# Finding a crystal with a chosen elastic constant C33 among crystals that contain zirconium

Out of 11 crystals that contain zirconium, I looked for one with an elastic constant C33 of 273 GPa, within 9 GPa. Each candidate was calculated in turn using SevenNet-l3i5 in SevenNet. Earlier calculations give the mean nearest-neighbour distance for every candidate, as shown in the following table.

| candidate | structure | mean nearest-neighbour distance (Å) |
|---|---|---|
| RbLaZr2O6 | P4/mmm | 2.26 |
| Zr2Hf3NO4 | R3m | 2.24 |
| ZrTiPb2O6 | P4/mmm | 2.17 |
| LiZrSiAs | P4/nmm | 2.64 |
| Zr3C2 | R-3c | 2.33 |
| ScZrTaO6 | P4_2nm | 2.03 |
| Rb2Zr2O5 | P4/mmm | 2.27 |
| ZrSnSe3 | R3m | 2.64 |
| ZrMoN2 | R-3m | 2.25 |
| Zr3Ti3In2C2 | P-4m2 | 2.36 |
| Zr5Se4 | I4/m | 2.77 |

For crystals that contain zirconium, earlier results suggest that a larger mean nearest-neighbour distance usually goes with a lower elastic constant C33. This trend helped to decide which candidate to try next.

I began with ScZrTaO6, which gives 414 GPa.

Since the result is too high, I moved to Zr3C2, whose mean nearest-neighbour distance is larger at 2.33 Å, and this gives 292 GPa.

A linear estimate based on the last two results suggests a mean nearest-neighbour distance of about 2.38 Å. Of the remaining crystals, Zr3Ti3In2C2 (2.36 Å) lies nearest to this, and its result is 272 GPa.

This is close enough to 273 GPa to meet the tolerance, so this crystal is the one that was wanted.